This section shows how the number of layers needed for a band gap of 6.687 eV in AlHO2 (Cmc2_1) can be found by calculation. We accept a deviation of 0.006 eV and use PBE0@PBE in GPAW 26.7.0. The geometry of each crystal was fixed in advance by a relaxation with r2SCAN+D3(BJ). The available settings are limited to 1, 2, 3 and 5 layers, and the answer must be sought among these.

At 5 layers, the calculated value is 6.706 eV. Since the first run sat at the edge of the available settings and its value was too high, the remaining settings all lie on one side. Of these, 3 layers is tried next and gives 6.703 eV. Since the last step brought us closer without reaching the target, we continue in the same direction to 2 layers. The result is 6.688 eV. Since this value is close enough to the target of 6.687 eV, the search is complete. It took three runs.